Pressure required for a target mean nearest-neighbour distance in CdPbS2 (P4/mmm)

We want to find the pressure that brings the mean nearest-neighbour distance of CdPbS2 (P4/mmm) to 2.81 Å, within 0.01 Å. The mean nearest-neighbour distance is calculated with PBE, using VASP 6.6.1. Only the settings 0, 1.5, 3 and 6 GPa can be used for the calculations.

A first run at 0 GPa gives 2.88 Å. The value so far is too high. Since pressure usually brings the atoms closer together, the next run moves to 1.5 GPa, which gives 2.86 Å.

From the last two runs, a linear estimate places the target near 5.2 GPa. The run at 6 GPa, the nearest available setting, gives 2.80 Å. That result is close enough to 2.81 Å, and the search stops.